Tuning the minimum direct gap of LaScO3 (P3m1) through the pressure

The task was to set the pressure so that LaScO3 (P3m1) had a minimum direct gap of 3.96 eV, within 0.01 eV. Calculations with LDA in PySCF answered it. The geometries came from an earlier relaxation with PBEsol. Runs were possible only at 0, 3, 6 and 12 GPa.

We started at 6 GPa. The result was 3.84 eV.

The value lay below the target. One run could not tell us which way to move. At 12 GPa, we got 3.95 eV.

That fell within the tolerance. No further run was needed.